Which of 13 crystals that contain antimony has a Debye temperature of 205.5 K, within 8.0 K? The Debye temperature is calculated for one candidate at a time with MACE-MPA-0 in MACE.

The table below lists the mean nearest-neighbour distance of every candidate, taken from earlier calculations.

```
candidate   structure  mean nearest-neighbour distance (Å)
GaB3SbAs3        Pmm2                               2.1863
Ca6Sb2AsN       Fm-3m                               2.6907
InAlSb2           R3m                               2.7246
ReMo3Sb2S4         Pm                               2.4642
AlIn2TlSb4      P-4m2                               2.8084
Al3GaSbAs3       Pmm2                               2.5065
Cu6SbAsSe8       Amm2                               2.4368
Al2SbAs         P-4m2                               2.5435
AlGa2InSb4         Cm                               2.7008
YSc2Al2Sb5        R3m                               2.9051
GaIn3Sb4         Amm2                               2.7780
TaSbO5           P2/m                               1.9523
AlIn2Sb2P       I-4m2                               2.6462
```

For crystals that contain antimony, earlier results suggest that the Debye temperature is mostly lower where the mean nearest-neighbour distance is larger. The choice of candidates follows this trend.

The calculation for TaSbO5, the first candidate, gives 521.8 K.

The result is above the target. The next candidate, AlIn2TlSb4, has a larger mean nearest-neighbour distance of 2.8084 Å and gives 175.2 K.

On a straight line through the two latest results, the target corresponds to a mean nearest-neighbour distance near 2.7336 Å. Next is InAlSb2, the closest of those left at 2.7246 Å. It gives 210.4 K.

That matches the target of 205.5 K, and the search stops with this crystal.